Calculations with PBEsol in VASP were used to determine the biaxial strain in the (100) plane for which Al3InP4 (Amm2) reaches a strain normal to the plane of 1.530 %, within 0.100 %. The available runs are restricted to -2, -1, +1 and +2 %, and intermediate settings were not computed.

A first calculation at +1 % yields −0.653 %.

So far the result is too low. Because a crystal that is stretched in a plane usually gets thinner across it, the search continued with −2 % and obtained 1.477 %. The target, 1.530 %, is thus reached within the tolerance after two runs, and the search ends.